On the biaxial strain in the (001) plane required for a chosen in-plane stress in In2Ag8AuSb (Amm2)

At which biaxial strain in the (001) plane does the in-plane stress of In2Ag8AuSb (Amm2) come to -1.0 GPa, within 0.1 GPa? This question is addressed by MACE-MPA-0 calculations performed with MACE 0.3.16. The settings considered here are limited to -1.6, -0.8, +0.8 and +1.6 %.

At +0.8 %, the first run returns 0.6 GPa.

The present value is too high. Because more stretching needs more tensile stress, the appropriate next setting is -1.6 %, and this yields -1.2 GPa.

The results at -1.6 % and +0.8 % bracket the target. A run at -0.8 %, lying between the two, returns -0.6 GPa.

The target of -1.0 GPa lies between the results for the adjacent settings -1.6 % and -0.8 %, yet neither falls within the tolerance. The closer of the two is -1.6 %, at -1.2 GPa, and linear interpolation places the target at approximately -1.33 %.

For reference, the complete set of runs is given below in order of execution.

```
strain (%)  in-plane stress (GPa)
0.8                           0.6
-1.6                         -1.2
-0.8                         -0.6
```